Selection of a crystal from phosphorus-doped crystals that contain germanium by its maximum gap near the Fermi level

Among 12 phosphorus-doped crystals that contain germanium, one with a maximum gap near the Fermi level of 0.69 eV (within 0.07 eV) is sought. Candidates are calculated one after the other with r2SCAN in the unnamed code. For each candidate, change in volume per atom is already known from earlier calculations and is listed here:

```
candidate	crystal structure	defect	change in volume (%)
CaGe2O5	Pbam	P-doped, cell of 32 atoms	5.075
MgSc2GeO6	P2_1/c	P-doped, cell of 40 atoms	5.726
GeNi2O4	spinel	P-doped, cell of 56 atoms	2.191
Ge3Sn	P3m1	P-doped, cell of 36 atoms	-0.127
MgGeN2	Pna2_1	P-doped, cell of 32 atoms	4.349
Cu2GeSe2S	Cmc2_1	P-doped, cell of 36 atoms	-0.229
SiGe	P1	P-doped, cell of 48 atoms	-0.608
GeSb2Te4	R3m	P-doped, cell of 28 atoms	-3.355
Ge2SnTe2Se	Cm	P-doped, cell of 24 atoms	-4.207
In2Ge2O7	Fd-3m	P-doped, cell of 44 atoms	4.160
SiGeO4	C222_1	P-doped, cell of 24 atoms	7.404
Al6Ge5	R-3c	P-doped, cell of 66 atoms	-0.385
```

Among phosphorus-doped crystals that contain germanium, change in volume per atom and maximum gap near the Fermi level mostly rise together according to earlier results. This trend was used to pick the next candidate.

A first calculation for P-doped GeSb2Te4 yields 0.25 eV. This is too low, so a crystal with a larger change in volume per atom is taken next: P-doped SiGe, with a change in volume per atom of −0.608 %. It gives 0.66 eV. This is therefore the crystal that was being looked for, with the target of 0.69 eV met within tolerance.